r2SCAN calculations in VASP 6.6.1 are used to identify, among 16 crystals that contain aluminium, a crystal whose effective electron mass equals 0.516 mₑ within 0.020 mₑ. One candidate is calculated at a time.

The following table lists the candidates together with their band gap, taken from earlier calculations.

```json
[
  {"candidate": "Sc3AlN4 (Imm2)", "band gap (eV)": 1.259},
  {"candidate": "Al3Ga2P4N (Imm2)", "band gap (eV)": 1.089},
  {"candidate": "YAlO3 (Cm)", "band gap (eV)": 2.817},
  {"candidate": "Al3In5N8 (C2/m)", "band gap (eV)": 1.669},
  {"candidate": "Al2SbP (P-4m2)", "band gap (eV)": 0.934},
  {"candidate": "HfAl2SnO6 (P4/mmm)", "band gap (eV)": 1.868},
  {"candidate": "Al2GaIn2B3P8 (Pm)", "band gap (eV)": 0.682},
  {"candidate": "Al6Sb3As2P (P3m1)", "band gap (eV)": 0.784},
  {"candidate": "Al5SbAs5P (Cm)", "band gap (eV)": 0.366},
  {"candidate": "AlB4As4N (R3m)", "band gap (eV)": 1.061},
  {"candidate": "ScAlO3 (R-3)", "band gap (eV)": 5.005},
  {"candidate": "AlBAs2 (I2_12_12_1)", "band gap (eV)": 1.204},
  {"candidate": "AlCuSeS (P-4)", "band gap (eV)": 1.937},
  {"candidate": "Lu2YAlO6 (R-3)", "band gap (eV)": 4.575},
  {"candidate": "AlIn3SbAsP2 (Cm)", "band gap (eV)": 0.583},
  {"candidate": "Sc2AlGa2N5 (C2/m)", "band gap (eV)": 1.664}
]
```

The choice of candidates is guided by earlier results for crystals that contain aluminium, in which those with a larger band gap mostly show a larger effective electron mass. A value of 0.485 mₑ is obtained for Al2GaIn2B3P8, the first candidate. A larger band gap is sought next because the value is too low, and Al6Sb3As2P, with a band gap of 0.784 eV, gives 0.372 mₑ. The value obtained for Al6Sb3As2P does not follow the expected trend, suggesting that factors other than band gap play a role. Further candidates are calculated. As the result is too low, Al3Ga2P4N is calculated next, its band gap of 1.089 eV being larger. It yields 0.444 mₑ. The target is estimated at a band gap of about 1.394 eV by a straight line through the last two points, and Sc3AlN4, with 1.259 eV, is the closest remaining choice. It gives 0.486 mₑ. As the result is too low, Sc2AlGa2N5 is calculated next, its band gap of 1.664 eV being larger. It yields 0.508 mₑ. This crystal is therefore the one sought, and the search was ended after five runs.